Setting the ionisation energy of ZnS (zinc blende) by means of the thickness of a film with (110) faces

To find the thickness of a film with (110) faces that gives ZnS (zinc blende) an ionisation energy of 6.864 eV within 0.003 eV, I ran a series of HSE06@PBE calculations with GPAW 26.7.0. I took the structures from an earlier relaxation with r2SCAN. Only a fixed set of settings could be run, namely 3.9, 7.7, 11.6 and 15.4 Å.

At 3.9 Å, the first calculation yielded 6.952 eV. Since the first result, taken at the outermost setting, was too high, only one direction was left to explore. The next run used 7.7 Å and returned 6.896 eV. Since the value moved toward the target but fell short, I went further, to 15.4 Å, and obtained 6.865 eV. This is within the tolerance, so the search ended there after three runs.